### Locating a wanted maximum atomic spin moment among films that contain titanium

Which of 11 films that contain titanium reaches a maximum atomic spin moment of 2.8 μB, within 0.1 μB? To answer this, the maximum atomic spin moment is calculated with PBEsol in CP2K, one candidate after another.

The table below gives the density of states near the Fermi level of the candidates, taken from earlier calculations.

| candidate | crystal structure | film | DOS within 0.2 eV of the Fermi level (states/eV per atom) |
|---|---|---|---|
| Ti2Co(001) | – | 10 Å, Ti at the surface | 1.37 |
| Ti2VO5(001) | – | 10 Å, V at the surface | 0.47 |
| TiCrN2(110) | P4/mmm | 8.3 Å | 0.38 |
| HfTi6In(0001) | – | 9 Å, In at the surface | 1.44 |
| Ti3CrCN3(010) | Cm | 4.5 Å | 0.53 |
| ZrTiCo(001) | – | 10 Å, Zr at the surface | 1.08 |
| TiN(11-20) | WC type | 8.6 Å | 0.66 |
| Ti2W3(110) | – | 11 Å, Ti at the surface | 1.26 |
| HfTi6Al(0001) | – | 9 Å, Al at the surface | 1.40 |
| ZrTiCoSi2(100) | I-4m2 | 7.6 Å | 0.75 |
| Ti2CrN3(010) | Immm | 8.3 Å | 0.34 |

Among films that contain titanium, a higher density of states near the Fermi level has mostly gone together with a smaller maximum atomic spin moment in earlier results, which provides a guide for the search.

Starting with ZrTiCoSi2(100), the calculation gives a maximum atomic spin moment of 0.8 μB.

The result is too low, so a candidate with a lower density of states near the Fermi level is needed, and TiCrN2(110), at 0.38 states/eV per atom, gives 2.8 μB.

This is accordingly the crystal that the search set out to find.